This search determined the strain along [1-100] under uniaxial stress at which the density of WSeS (P-3m1) equalled 8.767 g/cm³ within 0.010 g/cm³, using PBE+D3(BJ) in VASP. The runs were restricted to the following settings: -2.4, -1.2, 0, +1.2 and +2.4 %.

Starting at -1.2 %, the calculation returned 8.839 g/cm³.

It was known that stretching a crystal usually lowers its density. As the value was too high, +1.2 % was chosen next, and it gave 8.698 g/cm³.

The straight line through the two most recent results crossed the target near 0.0 %. At 0 %, the nearest available setting, the result was 8.768 g/cm³.

This met the tolerance, and the search stopped after three runs.

All runs were recorded in the table below, in the order in which they were carried out.

| strain (%) | density (g/cm³) |
|---|---|
| -1.2 | 8.839 |
| 1.2 | 8.698 |
| 0 | 8.768 |